Finding the strain along [100] under uniaxial stress that gives AlGa2Sb3 (Imm2) a chosen density

At which strain along [100] under uniaxial stress does the density of AlGa2Sb3 (Imm2) come to 4.975 g/cm³? The tolerance is 0.004 g/cm³. To answer this, I ran PET-OMat-S calculations in UPET. The calculations can only be done at -3, -2, -1 and 0 %.

A first run is made at 0 %. It gives 4.890 g/cm³. So far the result is too low. Since stretching a crystal usually lowers its density, the next setting should be −2 %. The run with −2 % gives 4.946 g/cm³. The last two runs define a straight line. This line reaches the target at roughly −3.0 %. The run at the nearest setting, −3 %, gives 4.974 g/cm³. The result matches 4.975 g/cm³ within the tolerance. So the search stops after three runs.